Which of 12 crystals that contain magnesium has a longitudinal speed of sound of 3.8 km/s, within 0.1 km/s? We calculate the longitudinal speed of sound for one candidate at a time, with PBE in VASP. We already know the mean atomic mass for each candidate:

```
candidate    structure  mean atomic mass (u)
LaMg         CsCl type                 81.61
Mg2ZrHfO6           R3                 41.43
MgHgS2             R3m                 72.25
Mg2TiGeO6           R3                 26.51
Mg3Sb2           P-3m1                 63.29
MgZn3Te2S2        P3m1                 67.47
MgHgTe2           P3m1                120.02
Li4Mg3Bi         Im-3m                 38.71
MgZnIn4O8        F-43m                 48.35
NaLiMgC2O6          R3                 15.84
Mg2ZnCdO4           Pm                 36.30
MgCd3Te2Se2       P3m1                 96.83
```

For crystals that contain magnesium, earlier results link the two properties: when the mean atomic mass is higher, the longitudinal speed of sound is mostly lower. We choose candidates with this in mind.

1. The first candidate is NaLiMgC2O6. Its longitudinal speed of sound comes out as 6.0 km/s.
2. Too high. Mg3Sb2 has a higher mean atomic mass, 63.29 u. Its result is 4.0 km/s.
3. A straight line through the two latest results points to a mean atomic mass near 68.03 u. The remaining candidate closest to this is MgZn3Te2S2 (67.47 u). The calculation yields 4.3 km/s.
4. The result for MgZn3Te2S2 moves away from the target. This goes against the rule of thumb. So the mean atomic mass is not all that counts. The search goes on. We need a lower value, so we move to a higher mean atomic mass. MgHgS2 has 72.25 u and gives 4.0 km/s.
5. This is too high. So we pick a crystal with a higher mean atomic mass: LaMg, with 81.61 u. It gives 3.8 km/s.

This crystal meets the target. No further calculation is needed.